At which share of Zn replaced by Cd does the density of MgZnO2 (Pm) reach 4.55 g/cm³, within 0.04 g/cm³? Calculations with PBEsol in Quantum ESPRESSO 7.5 answer this. Results can be obtained at 0, 33.3, 66.7 and 100 % only.

The first run, at 66.7 %, gives 4.81 g/cm³. The value is above the target. With one point the direction is unknown. A second run at 0 % gives 4.27 g/cm³. Joined by a straight line, the last two runs reach the target at about 35 %. So the next run is at 33.3 %, the nearest setting available. It gives 4.56 g/cm³. This is within the tolerance of the target. The search ends with three runs in total.

All runs are listed below in the order they were made.

| share replaced (%) | density (g/cm³) |
|---|---|
| 66.7 | 4.81 |
| 0 | 4.27 |
| 33.3 | 4.56 |